Which of 10 silicon-doped crystals has a maximum gap near the Fermi level of 0.82 eV, within 0.09 eV? The maximum gap near the Fermi level is calculated with PBEsol in the unnamed code, one candidate at a time. From earlier calculations, the distance to the site's neighbours of every candidate is already known.

\begin{tabular}{lrrr}
\hline
candidate & crystal structure & defect & mean distance to neighbours (Å) \\
\hline
Al6Ge5 & R-3c & Si-doped, cell of 44 atoms & 2.5374 \\
MgAlInSe4 & I-4 & Si-doped, cell of 56 atoms & 2.2947 \\
InAg2BiS4 & Pmn2\_1 & Si-doped, cell of 32 atoms & 2.1390 \\
Al3GaO6 & Cm & Si-doped, cell of 30 atoms & 1.8379 \\
MgGeP2 & I-42d & Si-doped, cell of 40 atoms & 2.2513 \\
ZnGeP2 & I-42d & Si-doped, cell of 32 atoms & 2.3729 \\
BaO2 & I4/mmm & Si-doped, cell of 24 atoms & 1.6712 \\
AlGaO3 & Cm & Si-doped, cell of 30 atoms & 1.8277 \\
Al2GaInO6 & Cm & Si-doped, cell of 30 atoms & 1.6614 \\
CdS & zinc blende & Si-doped, cell of 32 atoms & 2.4822 \\
\hline
\end{tabular}

Within silicon-doped crystals, distance to the site's neighbours and maximum gap near the Fermi level mostly move in opposite directions in earlier results, with a larger distance to the site's neighbours giving a smaller maximum gap near the Fermi level. This guides which candidate comes next.

1. The search starts with Si-doped MgAlInSe4, which gives 1.71 eV.
2. That lies above the target. Choosing a larger distance to the site's neighbours leads to Si-doped Al6Ge5, at 2.5374 Å, which gives 0.20 eV.
3. By a straight line through the last two results, the target lies at a distance to the site's neighbours of roughly 2.4377 Å. Next is Si-doped CdS (2.4822 Å), with a result of 0.71 eV.
4. A straight line through the last two results puts the target at a distance to the site's neighbours of about 2.4703 Å. Of those left, Si-doped ZnGeP2 comes nearest (2.3729 Å), and it gives 0.80 eV.

Its result matches the target of 0.82 eV within the tolerance, and the search stops after four runs.